**Search over pressure for a target mean nearest-neighbour distance in GaSn3 (Fm-3m)**

This section determines the pressure that gives GaSn3 (Fm-3m) a mean nearest-neighbour distance of 3.20 Å, within 0.01 Å, from PBE calculations in GPAW. The available settings are limited to 0, 1.5, 3 and 6 GPa.

A first run at 0 GPa gives a value of 3.23 Å. We know that pressure usually brings the atoms closer together. As the present value is too high, the search continues with 3 GPa and obtains 3.17 Å.

The last two runs define a straight line that meets the target at about 1.5 GPa. We therefore calculate at 1.5 GPa, the nearest option, which gives 3.20 Å. This satisfies the tolerance, and the search concludes.